Search over biaxial strain in the (001) plane for the strain normal to the plane of ZrVSiGe (Pmm2)

ZrVSiGe (Pmm2), strain normal to the plane. Want -3.20 %, within 0.40 %. Will scan biaxial strain in the (001) plane. PBEsol calculations in GPAW. The available settings are -2.4, -1.2, +1.2 and +2.4 %. Nothing in between can be run.

First calculation at -1.2 % gives 1.84 %. So far the value is too high. We know that a crystal that is stretched in a plane usually gets thinner across it. That points to +1.2 %, which gives -1.71 %. A line through the last two points hits the target near +2.2 %. Closest option is +2.4 %. Got -3.35 %. This meets the target of -3.20 %. Done after three runs.